Calculations with SevenNet-0+D3(BJ) in SevenNet are used to identify which of 10 films that contain gallium reaches a surface energy of 1.02 J/m², within 0.03 J/m², by taking the candidates one at a time. The table below lists, for each candidate, the mean nearest-neighbour distance obtained in earlier calculations.

\begin{tabular}{lrrr}
\hline
candidate & crystal structure & film & mean nearest-neighbour distance (Å) \\
\hline
GaInO3(0001) & R-3 & 14.1 Å & 1.9988 \\
Ga2CuAgO4(11-20) & P-6m2 & 7.5 Å & 1.9176 \\
GaAlN2(110) & P4/mmm & 4.1 Å & 2.0326 \\
InGaZnO4(11-20) & R3m & 6.7 Å & 1.9504 \\
Ga2O3(0001) & R-3c & 9.0 Å & 1.8891 \\
GaAlP2(11-20) & P3m1 & 9.6 Å & 2.3401 \\
ZnGaTlO4(11-20) & R3m & 8.5 Å & 1.9789 \\
AlGa3Sb2As2(11-20) & P3m1 & 4.2 Å & 2.4952 \\
GaSb(110) & zinc blende & 12.8 Å & 2.6408 \\
Ga5As3P2(11-20) & R3m & 3.9 Å & 2.3797 \\
\hline
\end{tabular}

In earlier results for films that contain gallium, a larger mean nearest-neighbour distance has mostly been accompanied by a lower surface energy. We use this trend to decide which of the candidates to examine. The search begins with GaInO3(0001), which yields 1.33 J/m². Because the last value is too high, the next candidate should have a larger mean nearest-neighbour distance. GaAlP2(11-20), at 2.3401 Å, is chosen and yields 1.00 J/m². Because this result meets the target of 1.02 J/m² within the tolerance, this crystal is the one the search was after.